Which of 14 crystals of space group Amm2 has a formation energy of -1.33 eV/atom, within 0.10 eV/atom? We calculate the formation energy for one candidate at a time, with r2SCAN in VASP. The table shows the mean nearest-neighbour distance for each candidate. These values come from earlier calculations.

\begin{tabular}{lr}
\hline
candidate & mean nearest-neighbour distance (Å) \\
\hline
Ga3InSb3As & 2.620 \\
Cu3SbS4 & 2.300 \\
HfTi3Si8 & 2.499 \\
Sc3Al2BN6 & 1.850 \\
Sr2NbBiO6 & 2.030 \\
Ta3Nb4W2Mo & 2.771 \\
Hf3Nb3B4 & 2.252 \\
AlGaIn2Sb3As & 2.629 \\
Ti3Cu5IrW & 2.576 \\
Cu2AgSn & 2.697 \\
Si3Ge2PbC2 & 2.095 \\
BaCaZrNbO6 & 2.156 \\
Li8SiSnO8 & 1.840 \\
KLaHf2O6 & 2.187 \\
\hline
\end{tabular}

We choose the next candidate with a rule from earlier results. For crystals of space group Amm2, the formation energy is mostly higher when the mean nearest-neighbour distance is larger. We begin with Si3Ge2PbC2 and obtain 0.50 eV/atom. The value is above the target. Next comes Li8SiSnO8, whose mean nearest-neighbour distance is smaller at 1.840 Å. The result is -2.32 eV/atom. Linear estimate puts the mean nearest-neighbour distance at about 1.930 Å, so Sc3Al2BN6 (1.850 Å) is next. It gives -1.31 eV/atom. This crystal meets the target of -1.33 eV/atom. The search ends after three runs.